For Sc4AlGeC2 (P-6m2), at which strain along [0001] under uniaxial stress does the uniaxial stress come to 5.24 GPa within 0.60 GPa? This is settled by PBE calculations in GPAW. Runs can only be done at -3, -1.5, +1.5 and +3 %. Nothing in between is available.

The first run, at -1.5 %, gives -2.92 GPa.
+1.5 % was chosen next because more stretching needs more tensile stress and the last value was too low. It comes out at 2.73 GPa.
The last two runs, joined by a straight line, point to roughly +2.8 %. Running at +3 %, the nearest available, gives 5.18 GPa.
This meets the target of 5.24 GPa to within the tolerance, and the search ends.